This search looks for the pressure that brings the band gap of Cd3Br4F2 (I4/mmm) to 2.78 eV (tolerance 0.02 eV). Calculations use HSE06@PBE in GPAW 26.7.0. Before these calculations, all structures had been relaxed with PBE. The available settings are limited to 0, 1.5, 3 and 4.5 GPa, and the answer must be sought among these.

Run 1 at 1.5 GPa gives 2.97 eV. Above target. A second run at 4.5 GPa should show the direction. It gives 3.17 eV.

Wrong direction. We switched to 0 GPa on the other side and got 2.78 eV. 0 GPa does it, with 2.78 eV. That is three runs in total.